This search looks for the share of Zn replaced by Cd that brings the lattice parameter a of MgZnSeS (R3m) to 7.23 Å, to within 0.02 Å, using PET-MAD-S 1.6 calculations in UPET. Runs are available only at the following settings: 0, 33.3, 66.7 and 100 %.

Starting at 33.3 %, the run returns 7.02 Å. The result lies below the target. To find the direction, a second run at 66.7 % is needed, and it gives 7.13 Å. The last two runs define a straight line that meets the target at about 97 %. The nearest possible setting, 100 %, yields 7.24 Å. The result matches the target 7.23 Å within the tolerance, so no further runs are needed.